## Control of the minimum optical phonon frequency of ZrTiS4 (P-3m1) by way of the biaxial strain in the (0001) plane

The task is to determine the biaxial strain in the (0001) plane that brings the minimum optical phonon frequency of ZrTiS4 (P-3m1) to 20 cm⁻¹ ± 1 cm⁻¹, by calculations with LDA in CP2K. Only the settings -2.4, -1.2, 0, +1.2 and +2.4 % can be computed.

At 0 %, the starting point, the result is 42 cm⁻¹. A second point is needed, as the first is too high and says nothing about the trend. At +1.2 % the value is 39 cm⁻¹. The direction was right and the step too short. At +2.4 %, further on, the value is 20 cm⁻¹. With the target at 20 cm⁻¹, the result falls within the tolerance. The search therefore stops.

The runs described above are listed below in the order in which they were made.

| strain (%) | min. optical phonon at Γ (cm⁻¹) |
|---|---|
| 0 | 42 |
| 1.2 | 39 |
| 2.4 | 20 |